The task is to find the biaxial strain in the (0001) plane at which LuYN2 (P-3m1) has a mean nearest-neighbour distance of 2.395 Å, to within 0.002 Å, using calculations with HSE06 in VASP 6.6.1. The set of possible settings is fixed: runs can be made at -1.2, 0, +1.2 and +2.4 %, but not at any other value.

As a starting point we take 0 %, and the result is 2.410 Å. Our current result is too high, and we know that stretching a crystal usually moves its atoms apart. This tells us which side of the range to search, and the next run, with -1.2 %, gives 2.395 Å. This meets the target of 2.395 Å within the tolerance, and the search is complete.